Choosing one of the crystals of space group P3m1 by its maximum zone-centre phonon frequency without LO shift

My aim was to find a crystal among 14 crystals of space group P3m1 with a maximum zone-centre phonon frequency without LO shift of 783 cm⁻¹, allowing a deviation of 20 cm⁻¹. Each candidate was calculated separately with PBE in Quantum ESPRESSO 7.5. For every candidate the mean atomic mass was known beforehand, as shown in the table.

| candidate | mean atomic mass (u) |
|---|---|
| Si7SnC8 | 25.7 |
| MgCd2S3 | 57.6 |
| MgCdTe2 | 98.0 |
| Mg3Zn2CdSe6 | 65.8 |
| Al3SbAsP | 51.4 |
| MgCdS2 | 50.2 |
| GaInAs2 | 83.6 |
| AlGaInAs3 | 72.7 |
| MgZnSe2 | 61.9 |
| YAl3N4 | 28.2 |
| BeCdSeS | 58.1 |
| MgCdSe2 | 73.7 |
| Cd4SeS3 | 78.1 |
| Al2InAsP2 | 50.9 |

Among crystals of space group P3m1, a higher mean atomic mass mostly goes with a lower maximum zone-centre phonon frequency without LO shift, according to earlier results. This helped me decide which candidate to try.

1. My first calculation was for BeCdSeS, with a result of 505 cm⁻¹.
2. This was too low, so I chose a crystal with a lower mean atomic mass next: YAl3N4, whose mean atomic mass is 28.2 u. It gave 791 cm⁻¹.

I took this crystal as the answer, having made two runs.